What we set out to find was the strain along [001] under uniaxial stress that brought the transverse strain of CdTe (zinc blende) to 0.5 % within 0.1 %, using PBE calculations in SIESTA. Only the settings -1, -0.5, +0.5 and +1 % are admissible for the calculations.

The first run, at +0.5 %, gave −0.2 %. Since a crystal that is stretched in one direction usually shrinks across it, and our value was too low, we went to −1 % next. It came out at 0.5 %. That landed within the tolerance, which ended the search.